Target: formation energy of -0.386 eV/atom, tolerance 0.090 eV/atom, among 12 crystals that contain aluminium. Formation energy is computed per candidate, using r2SCAN in VASP. Known mean atomic mass for each candidate:

| candidate | mean atomic mass (u) |
|---|---|
| Zr2NbAl9 (C2/m) | 43.2 |
| ScAlBiN3 (P3m1) | 53.8 |
| Al2NiAg (Heusler) | 55.1 |
| ScAlO3 (R-3c) | 24.0 |
| AlIn3Ag4Se8 (C2) | 89.7 |
| Y2Sc2AlN5 (C2/m) | 36.5 |
| Mg2AlAgS4 (Ama2) | 39.0 |
| Al4Ga3P7 (R3m) | 38.1 |
| Al3NiCuIr (Cmcm) | 65.9 |
| AlGaInBiSb4 (Aem2) | 113.4 |
| Y2AlCu3O6 (C2/m) | 41.0 |
| Ta3Al5 (P4/mmm) | 84.7 |

Earlier results for crystals that contain aluminium show that a higher mean atomic mass mostly comes with a higher formation energy. This guides the choice of candidate. First candidate: ScAlBiN3. Formation energy: -0.721 eV/atom. This lies below the target. A crystal with a higher mean atomic mass is tried next: Al3NiCuIr, at 65.9 u. The result is -0.497 eV/atom. The result is below target, so Ta3Al5, with a higher mean atomic mass of 84.7 u, is next. It gives -0.280 eV/atom. After three runs, the search stops here. The trend in the results and the search rule place the wanted mean atomic mass between 65.9 u and 84.7 u, and no untried crystal has a value there. The nearest was Ta3Al5's, at -0.280 eV/atom.